Calculations with MACE-MPA-0 in MACE were run one candidate at a time to find which of 12 crystals of space group Imm2 had a longitudinal speed of sound of 7.2 km/s, within 0.2 km/s. The known mean atomic mass of each candidate is given below.

| candidate | mean atomic mass (u) |
|---|---|
| ScGa2InO6 | 40 |
| Zr3MoN2 | 66 |
| V2SiSnO8 | 31 |
| Zn5TeSe2S2 | 68 |
| Al2In3P5 | 55 |
| Si3GeC2 | 30 |
| Mg2Cu3O5 | 32 |
| Co3Pd | 71 |
| Ga3In2As5 | 81 |
| Zr2Si3O10 | 28 |
| Al3Ga2AsN4 | 35 |
| HfTi2TaO8 | 49 |

We used a trend seen in earlier results for crystals of space group Imm2: a higher mean atomic mass mostly went with a lower longitudinal speed of sound.

The calculation for the first candidate, ScGa2InO6, gave 6.8 km/s. The result was below the target, and we moved to a lower mean atomic mass with Al3Ga2AsN4 (35 u), which gave 7.1 km/s. With this result close enough to 7.2 km/s, the search among the crystals was complete.